Out of 12 crystals that contain indium, the goal is one with an elastic constant C12 of 43.73 GPa, within 5.00 GPa. Candidates are calculated one after another with PBEsol in VASP.

Here are the mean nearest-neighbour distances of the candidates, taken from calculations done before:

```
candidate     structure  mean nearest-neighbour distance (Å)
In2CuAsTe2        I-4m2                               2.6001
YAlInN3            P3m1                               2.2346
In5SbP4           I-4m2                               2.5832
Cs2AlInCl6        Fm-3m                               2.6817
AlInP2            P-4m2                               2.4202
In4SbAs3          I-42m                               2.6609
AlGaIn2O6           R-3                               1.9590
InP         zinc blende                               2.5458
GaInAs2            P3m1                               2.5030
YGa2InN4          P-42m                               2.0350
CsInS2             R-3m                               2.8494
InN           rock salt                               2.3249
```

For crystals that contain indium, previous results suggest that the mean nearest-neighbour distance and the elastic constant C12 tend to move in opposite directions. So a candidate with a larger mean nearest-neighbour distance is likely to have a lower elastic constant C12. For In5SbP4, the first one tried, the elastic constant C12 is 30.04 GPa. We are below the target, so I chose GaInAs2, which has a smaller mean nearest-neighbour distance (2.5030 Å). The calculation gives 42.31 GPa. So this crystal is the one, found after two runs.